Selecting from crystals of the CdI2 type a crystal of given lattice parameter c

This section follows a search among 11 crystals of the CdI2 type for a lattice parameter c of 5.97 Å, within 0.07 Å, in which the candidates are calculated one at a time with rev-vdW-DF2 in VASP. The table below lists the mean atomic mass, already known, for each of the candidates.

```
candidate,mean atomic mass (u)
MoS2,53.36
HfS2,80.87
CoCl2,43.28
MnBr2,71.58
CoO2,30.31
ZrTe2,115.47
FeCl2,42.25
SiO2,20.03
CoBr2,72.91
WS2,82.65
PdS2,56.85
```

For crystals of the CdI2 type, earlier results suggest a simple guide: a higher mean atomic mass usually comes with a larger lattice parameter c. The choice of candidates follows this rule.

1. A first calculation, for HfS2, gives 5.83 Å.
2. The value is below the target, and the next candidate is therefore WS2, whose mean atomic mass of 82.65 u is higher. Its result is 6.04 Å.

This meets the target 5.97 Å within the tolerance, and the search among the crystals concludes after two runs.